Finding the pressure that gives FeCo3Ge (Cmcm) a chosen volume per atom

For FeCo3Ge (Cmcm), the question is which pressure gives a volume per atom of 11.118 Å³, with a tolerance of 0.020 Å³. The runs use r2SCAN+rVV10 in the unnamed code. Calculations are available only at 0, 2, 4 and 6 GPa.

The calculation at 0 GPa, the first in the series, gives 11.343 Å³. So far the value is too high. It is known that pressure lowers the volume per atom, and this points to 2 GPa as the next setting. The calculation there gives 11.232 Å³. A straight line through the last two runs reaches the target at about 4.1 GPa. The nearest available setting is 4 GPa, which gives 11.125 Å³. That is close enough to the target of 11.118 Å³, and the search stops here.

The following table gives every run mentioned above, listed in the order they were made.

```
pressure (GPa)  volume per atom (Å³)
0                             11.343
2                             11.232
4                             11.125
```